We look for the strain along [001] under uniaxial stress that gives CuAu (P4/mmm) a basal-plane Drude plasma energy of 8.447 eV, within 0.040 eV. Each run is a PBEsol calculation in VASP. Pick the setting from this list: -3, -1.5, 0, +1.5 and +3 %. Other values cannot be run.

The search starts at 0 %, with a result of 8.002 eV.

The value is too low. We do not yet know the direction. A second run at −3 % gives 8.423 eV.

This is within the tolerance, so the search ends.